## A target electron affinity among single layers

One at a time, 12 single layers are calculated with r2SCAN in VASP until one shows an electron affinity of 3.5 eV, within 0.1 eV. Before these calculations, the structures were relaxed with another method, rev-vdW-DF2. The band gap of each candidate is known from earlier calculations and is listed below.

```
candidate,band gap (eV)
GeS,1.9
SnPbO2,3.0
CdSnP2S6,2.2
BN,5.3
Ag2ReCl6,1.4
CrSiTe3,0.8
WTe2,1.2
PbCl2,3.6
WS2,2.0
GeSnSb4Te8,0.7
WSe2,1.7
Pb3SO6,3.2
```

The choice is guided by earlier results for single layers: in these, a larger band gap mostly comes with a smaller electron affinity. First comes GeS, with an electron affinity of 3.2 eV. Next, because the value is too low, comes WSe2, whose band gap of 1.7 eV is smaller. Its result is 3.5 eV. The crystal thus meets the target within the tolerance, and the search ended.